The task is to find the strain along [1-100] under uniaxial stress at which AlInO3 (R32) has a minimum direct gap of 2.47 eV, within 0.01 eV. Calculations with LDA, run in CP2K, provide the answer. The atomic positions and cell shapes were taken from PBEsol relaxations done beforehand. The available runs cover -1.5, 0, +1.5 and +3 % and nothing in between.

The first run, at 0 %, gives 2.69 eV. The value is above the target. One point gives no direction, so we try +1.5 % next and get 2.58 eV. A straight line through the last two runs reaches the target at about +3.0 %. The nearest available setting is +3 %, which gives 2.47 eV. The value meets the target of 2.47 eV within the tolerance. The search is complete after three runs.